For TaNb3C2N2 (Pmm2), we look for the biaxial strain in the (001) plane that brings the density to 9.469 g/cm³, allowing a tolerance of 0.010 g/cm³. Each run is a calculation with r2SCAN in VASP. It is worth stating the constraint explicitly: the only settings available for runs are 0, +0.5, +1 and +1.5 %.

Starting at 0 %, we find 9.507 g/cm³. The value so far is too high. Since stretching a crystal usually lowers its density, the next setting should lie on the side this indicates, and so we take +0.5 %, which gives 9.439 g/cm³. Between the neighbouring settings 0 % and +0.5 % the result passes the target of 9.469 g/cm³, yet neither run falls within the tolerance. The best we have is +0.5 %, which gives 9.439 g/cm³. If we interpolate linearly, the target corresponds to about +0.28 %.